We seek the thickness of a film with (100) faces that brings the work function of YScSb (P4/nmm) to 3.64 eV. The tolerance is 0.01 eV. Calculations use LDA in VASP 6.6.1. The structures come from an earlier relaxation with r2SCAN. Calculations are available only at 4.3, 6.4, 8.6 and 10.7 Å.

Run one uses 10.7 Å and gives 3.69 eV. The search began at an end of the available settings. That result exceeds the target. The next candidate is 8.6 Å, on the only side left. It yields 3.66 eV. The value moved the right way but not far enough. Going on to 6.4 Å gives 3.64 eV. This is within the tolerance of the target, so the search stops.